**Selection of a crystal with a given Fermi velocity from crystals that contain palladium**

The question is which of 9 crystals that contain palladium has a Fermi velocity of 3.6 ×10⁵ m/s, within 0.1 ×10⁵ m/s. The Fermi velocity is calculated for one candidate at a time with TPSS in VASP. The mean nearest-neighbour distance of each candidate, known from earlier calculations, is listed in the table below.

```
candidate  structure  mean nearest-neighbour distance (Å)
TaPd3         I4/mmm                               2.7581
Mn2CoPd       P4/mmm                               2.5369
MnNiPdPt        Pmmm                               2.6534
PdSn            R-3m                               2.8126
Co2Pd         P4/mmm                               2.5091
MnGaPd2      Heusler                               2.6591
PdPt          P4/mmm                               2.7723
InPdSn2        P-3m1                               2.7710
AuPd       CsCl type                               2.7606
```

Among crystals that contain palladium, a larger mean nearest-neighbour distance has mostly been found together with a higher Fermi velocity in earlier results. The choice of the next candidate was guided by this.

The search is started with Co2Pd. Its Fermi velocity is found to be 2.7 ×10⁵ m/s. The result is below the target. Mn2CoPd, whose mean nearest-neighbour distance is larger (2.5369 Å), is calculated next, and 3.6 ×10⁵ m/s is obtained. The search is complete at this point. The crystal sought is this one, found after two runs.